Search for a target effective electron mass among crystals that contain bismuth

The search looks among 12 crystals that contain bismuth for one with an effective electron mass of 0.651 mₑ, within 0.040 mₑ. Candidates are calculated one by one with PBE in VASP 6.6.1.

Earlier calculations provide the band gap of all candidates. They are listed here.

```
candidate,structure,band gap (eV)
Cs4LiAgBi2,C2/m,0.6
Cs2PdBiAs,Amm2,0.5
Sn2Bi2O7,Fd-3m,2.7
NaBiO2,R-3m,1.0
NbSi2BiO8,I-4m2,1.1
SnPbBi2O6,R-3,1.7
NaBiO2,I4_1/amd,1.1
Sc2BiSbTe4Se2,Pm,0.4
LiSn2BiO6,P4/mmm,1.6
LuScAlBiO6,R3,2.7
Ta2NbBiO10,Amm2,1.1
CaMg2Bi2,P-3m1,0.4
```

For crystals that contain bismuth, earlier results link the band gap to the effective electron mass: where the band gap is larger, the effective electron mass is mostly larger. The choice of candidates follows this.

A first calculation for LiSn2BiO6 yields 0.352 mₑ. This is too low, so a crystal with a larger band gap is next: SnPbBi2O6, at 1.7 eV. It gives 0.630 mₑ. This crystal meets the target of 0.651 mₑ, so the search stops here.